The question was at which share of Se replaced by Bi the lattice parameter a of HgCdSe2 (P-4m2) reached 4.39 Å, within 0.01 Å. We answered it with SevenNet-l3i5+D3(BJ) calculations in SevenNet. We could run the calculations at 0, 6.25, 12.5 and 25 % and at no other settings.

We started at 25 %. The result was 4.47 Å. The first run sat at the edge of the available settings, and its value came out too high. That left one side to search. 12.5 % came next and gave 4.44 Å. We had moved the right way, though not enough. A run at 6.25 % gave 4.39 Å. That fell within the tolerance. No further run was needed.

Here is the full record of runs, from first to last.

| share replaced (%) | a (Å) |
|---|---|
| 25 | 4.47 |
| 12.5 | 4.44 |
| 6.25 | 4.39 |